This section seeks the biaxial strain in the (001) plane for which CaMoO4 (I4_1/a) attains an in-plane stress of -2.46 GPa, allowing a deviation of 0.40 GPa. The in-plane stress is calculated with LDA using SIESTA 5.4.2. Runs were possible at -2, -1, +1 and +2 % only, and the discussion below is confined to these settings.

A first run is made at -2 %, yielding -4.54 GPa.

At -1 %, the calculation gives -2.18 GPa. This setting was selected because the preceding value was too low and because more stretching needs more tensile stress. This is sufficiently close to the target value of -2.46 GPa, and the search ends here.